**A search of crystals with the rock-salt structure for a prescribed lattice parameter a**

Calculations with BEEF-vdW in VASP are used to find, among 10 crystals with the rock-salt structure, one with a lattice parameter a of 6.08 Å within 0.07 Å. Each calculation treats a single candidate. The table below gives the known mean atomic mass of every candidate.

| candidate | mean atomic mass (u) |
|---|---|
| CdO | 64.2 |
| ScS | 38.5 |
| InTe | 121.2 |
| PbSe | 143.1 |
| PbTe | 167.4 |
| LaTe | 133.3 |
| PbS | 119.6 |
| NiO | 37.3 |
| BaS | 84.7 |
| CdS | 72.2 |

For crystals with the rock-salt structure, previous calculations indicate that the lattice parameter a is mostly larger where the mean atomic mass is higher. The candidates are selected on this basis.

PbSe is calculated first and gives 6.28 Å. Since the value is too high, the search moves to a lower mean atomic mass and takes LaTe (133.3 u), which yields 6.52 Å. Contrary to expectation, the calculation for LaTe moves the result away from the target. The mean atomic mass is therefore not decisive by itself. The search is continued. Being above the target, the result points to a crystal with a lower mean atomic mass. For PbS, with 119.6 u, the calculation gives 6.06 Å. Since this crystal matches the target of 6.08 Å, the search concludes with it.